The task: find the biaxial strain in the (0001) plane at which Al3Ga2Sb4P (R3m) has a volume per atom of 27.7 Å³, within 0.1 Å³. We calculate with r2SCAN in VASP. Here the calculation accepts only a few settings, namely -1, 0, +1 and +2 %.

We start with 0 % and obtain 27.3 Å³. The value so far is too low. Since stretching a crystal usually gives it more volume, we move to +2 %, which gives 28.2 Å³. The last two runs, joined by a straight line, put the target at about +0.9 %. We take +1 % as the nearest setting and find 27.7 Å³. This result meets the target within the tolerance, and the search ends.